The question addressed was at what thickness of a film with (10-10) faces the band gap of Ca2HN (P-3m1) would be 2.14 eV, with a tolerance of 0.08 eV. It was answered by a series of HSE06@PBE calculations in GPAW. The atomic positions and cell shapes were taken from an earlier relaxation with PBEsol. The calculations were restricted to 6, 9, 12 and 15 Å, and no other settings were available.

At 12 Å, the initial calculation yielded 1.47 eV. The value was below the target. To establish the direction of change, a second run was made at 6 Å, and it gave 2.95 eV. Since the target fell between the values at 6 Å and 12 Å, an intermediate setting, 9 Å, was chosen next. The result was 2.18 eV. As this was within the tolerance, the search stopped at that point.